The question to be answered is which of 14 films with (11-20) faces has an ionisation energy of 5.05 eV, within 0.10 eV. The ionisation energy is calculated for one candidate at a time with r2SCAN in GPAW. For each candidate, the band gap has been calculated previously. These values are collected in the table.

| candidate | crystal structure | film | band gap (eV) |
|---|---|---|---|
| Al2O3(11-20) | R3m | 10.6 Å | 4.18 |
| AlIn2Sb3(11-20) | P3m1 | 9.1 Å | 1.08 |
| AlGa2Sb2As(11-20) | P3m1 | 8.5 Å | 1.08 |
| Ga2SbAs(11-20) | P3m1 | 10.6 Å | 1.11 |
| CaCuSb(11-20) | P6_3/mmc | 8.8 Å | 1.01 |
| AlGa4As5(11-20) | R3m | 4.0 Å | 2.00 |
| MgBeSe2(11-20) | P3m1 | 7.8 Å | 3.73 |
| Ca3SeS2(11-20) | P-6m2 | 8.0 Å | 2.72 |
| In3AsP2(11-20) | P3m1 | 6.3 Å | 0.86 |
| RbBrO3(11-20) | R3m | 12.3 Å | 4.58 |
| CdHgSeS(11-20) | R3m | 8.5 Å | 1.37 |
| AlGa2Sb3(11-20) | P3m1 | 4.4 Å | 1.39 |
| Al2SbAs(11-20) | R3m | 8.4 Å | 1.23 |
| TaSiC2(11-20) | R3m | 6.4 Å | 0.32 |

For films with (11-20) faces, earlier results indicate that the ionisation energy is mostly higher where the band gap is larger. This trend is used in choosing the next candidate.

1. The first candidate is MgBeSe2(11-20), and its ionisation energy is found to be 6.25 eV.
2. As the result is too high, AlGa4As5(11-20) is taken next, its band gap of 2.00 eV being smaller. The calculation gives 5.59 eV.
3. From a linear estimate based on the last two results, the target should be met at a band gap near 0.58 eV. The closest candidate left is TaSiC2(11-20), with 0.32 eV, for which 4.35 eV is obtained.
4. The linear estimate from the last two results is a band gap of about 1.27 eV. Since Al2SbAs(11-20), at 1.23 eV, is the closest candidate remaining, it is calculated next, giving 5.34 eV.
5. A straight line through the last two results puts the target at a band gap of about 0.96 eV. Of the remaining candidates, CaCuSb(11-20) comes nearest (1.01 eV), and it gives 4.05 eV.
6. This is too low, so a crystal with a larger band gap is taken next: Ga2SbAs(11-20), whose band gap is 1.11 eV. It gives 5.03 eV.

This crystal meets the target within the tolerance, and no further candidates are examined after six runs.